Target: a volume per atom of 15.69 Å³, within 0.30 Å³. Candidates: 11 crystals of space group Im-3m that contain boron. Method: PBE in the unnamed code, one candidate per run.

The candidates and their known mean atomic masses:

| candidate | mean atomic mass (u) |
|---|---|
| CaB3F4 | 19 |
| HfB3 | 53 |
| Zr4B | 75 |
| Ru4B | 83 |
| Ti4B | 40 |
| Mg3TiB4 | 21 |
| B3C | 11 |
| Nb3B | 72 |
| CaB12 | 13 |
| Pd4B | 87 |
| SiB4 | 14 |

For crystals of space group Im-3m that contain boron, earlier results link a higher mean atomic mass to a larger volume per atom in most cases. Candidates are chosen with this in mind. The search starts with Zr4B, which gives 20.60 Å³. Above target, so the next candidate is Ti4B, with a lower mean atomic mass of 40 u. It gives 15.80 Å³. With this result inside the tolerance, the crystal is identified and the search is complete after two runs.